### Electron affinity as a selection criterion for films that contain oxygen

The aim is to identify which of 11 films that contain oxygen has an electron affinity of 4.11 eV, within 0.10 eV. The electron affinity is calculated for one candidate at a time, using PW91 in SIESTA. The following table gives the band gap of each candidate, taken from previous calculations.

| candidate | crystal structure | film | band gap (eV) |
|---|---|---|---|
| GeO2(0001) | P3_121 | 7.7 Å | 2.38 |
| Lu2Sc2SO5(001) | – | 12 Å, S at the surface | 1.59 |
| Lu2Sc2SeO5(001) | – | 12 Å, Se at the surface | 0.44 |
| Au2O3(010) | Fdd2 | 9.7 Å | 0.17 |
| TiO2(001) | P4_2/mnm | 5.9 Å | 2.66 |
| YTaO4(010) | P2/c | 10.8 Å | 4.09 |
| Al2O3(100) | C2/m | 5.8 Å | 4.16 |
| MgO(001) | rock salt | 6.3 Å | 3.66 |
| TaInO4(010) | P2/c | 5.8 Å | 2.61 |
| ZnO(10-10) | wurtzite | 5.6 Å | 1.54 |
| MgZnO2(11-20) | P3m1 | 4.9 Å | 2.25 |

The selection of candidates is guided by earlier results for films that contain oxygen, in which a larger band gap mostly goes with a smaller electron affinity.

The first calculation is carried out for MgZnO2(11-20) and yields an electron affinity of 3.36 eV. Being below the target, this result points to a crystal with a smaller band gap. ZnO(10-10), whose band gap is 1.54 eV, gives 4.53 eV. Fitting a straight line to the last two points gives a band gap of roughly 1.79 eV for the target. Among the candidates left, Lu2Sc2SO5(001), with 1.59 eV, is closest. Its result is 4.05 eV. The value agrees with the target of 4.11 eV within the tolerance, so this crystal is the one being looked for.